Search among crystals of space group Fd-3m for a target band gap

The aim is to find, among 9 crystals of space group Fd-3m, one with a band gap of 4.2 eV within 0.2 eV. Candidates are calculated one at a time with rev-vdW-DF2 in VASP 6.6.1.

Values of mean nearest-neighbour distance from prior calculations are available for all candidates:

| candidate | mean nearest-neighbour distance (Å) |
|---|---|
| MnS2 | 2.322 |
| As2O3 | 1.835 |
| P2O3 | 1.671 |
| SnS2 | 2.591 |
| Bi2O3 | 2.143 |
| CrS2 | 2.339 |
| Sb2O3 | 2.016 |
| MoO2 | 2.048 |
| CrSe2 | 2.481 |

For crystals of space group Fd-3m, previous results indicate that the band gap is mostly smaller where the mean nearest-neighbour distance is larger. Candidates are chosen accordingly.

Starting with Bi2O3, the result is 2.4 eV. This is too low, so a crystal with a smaller mean nearest-neighbour distance is taken next: As2O3, whose mean nearest-neighbour distance is 1.835 Å. It gives 4.0 eV. This lies within the tolerance of the target, and the crystal is the one looked for. The search ends after two runs.